For Al2AsP (P-4m2), I searched for the biaxial strain in the (001) plane that brings the volume per atom to 22.66 Å³ ± 0.05 Å³. All runs used PET-MAD-S 1.6 in UPET 0.3.1. Calculations can be carried out at 0, +1.5, +3 and +4.5 % and at no other setting.

At 0 %, the first result was 21.70 Å³. At this point the result is too low. I know that stretching a crystal usually gives it more volume, so the next setting to try is +1.5 %. It gave 22.04 Å³.

The linear estimate from the two latest runs is +4.2 %. Taking the nearest setting, +4.5 %, I obtained 22.67 Å³. The result lies within the tolerance of the target, so no further runs are needed.